Which of the crystals of space group R3 had the minimum direct gap we wanted

The question was which of 12 crystals of space group R3 had a minimum direct gap of 4.14 eV, within 0.10 eV. We calculated the minimum direct gap one candidate at a time, with LDA in GPAW. Before any of this, the crystal structures had been relaxed with PBE.

For every candidate the mean atomic mass was on hand from the start, listed in the table below.

```
candidate   mean atomic mass (u)
MgHfZnSiO6                  39.2
Al3GaO6                     24.7
TaNbH2O6                    37.2
Li2NbBiO6                   41.2
MgZnSiGeO6                  28.6
Zn2GePbO6                   50.7
Mg2TiSiO6                   22.1
Sc2AlInO6                   32.8
Sc3GaO6                     30.1
Li2TiMoO6                   25.4
LuGaIn2O6                   57.0
YScAlInO6                   37.2
```

Earlier work on crystals of space group R3 had shown that a higher mean atomic mass mostly meant a smaller minimum direct gap, so we chose accordingly. The first candidate was Al3GaO6, and its minimum direct gap came out as 4.54 eV. With the result above the target, we chose Sc3GaO6, which had a higher mean atomic mass at 30.1 u, and got 4.20 eV. So this was the crystal we had been looking for.